**Finding the biaxial strain in the (10-10) plane at which AlBAsN (R3m) has the wanted minimum direct gap**

Using r2SCAN in GPAW, we search for the biaxial strain in the (10-10) plane that brings the minimum direct gap of AlBAsN (R3m) to 1.1 eV, accepting any result within 0.1 eV. We can run the calculation at 0, +0.8, +1.6 and +2.4 %, but not at settings between these values.

A first run at +1.6 % yields 0.8 eV.
That is too low, and one run does not tell us which way to go, so we made a second run at +0.8 %. It gives 0.9 eV.
The direction was right, but the step was too short. At 0 %, further along, the result is 1.1 eV.
That result falls inside the tolerance, and the search ends after three runs.